Searching crystals of space group C2 that contain oxygen for a target band gap

This search asks which of 15 crystals of space group C2 that contain oxygen has a band gap of 4.26 eV, within 0.20 eV. We calculate the band gap with PBE in CP2K, one candidate at a time. Earlier calculations supply these values of the formation energy for the candidates:

| candidate | formation energy (eV/atom) |
|---|---|
| Si3TeO8 | −2.157 |
| Ti3Si3S2O2 | −1.041 |
| YScSi2O7 | −3.150 |
| CdSi2SnO7 | −2.076 |
| Li4YVO6 | −2.440 |
| Li4YTaO6 | −2.685 |
| Na2AlGaSi4O12 | −2.552 |
| LaTa2AlO8 | −2.953 |
| YAlSi2O7 | −2.989 |
| Zr3Hf3Si2O16 | −3.281 |
| HfTi2O6 | −3.114 |
| Sn2CO6 | −1.066 |
| HfW2O6 | −2.162 |
| Au2AsPO8 | −1.006 |
| KCrAs2O7 | −1.416 |

Among crystals of space group C2 that contain oxygen, a higher formation energy mostly goes with a smaller band gap, according to earlier results. The search uses this to pick candidates. First, we calculate HfTi2O6 and obtain 3.71 eV. Too low, so we choose Zr3Hf3Si2O16, whose formation energy is lower at −3.281 eV/atom. Its result is 4.15 eV. This crystal meets the target, and the search ends.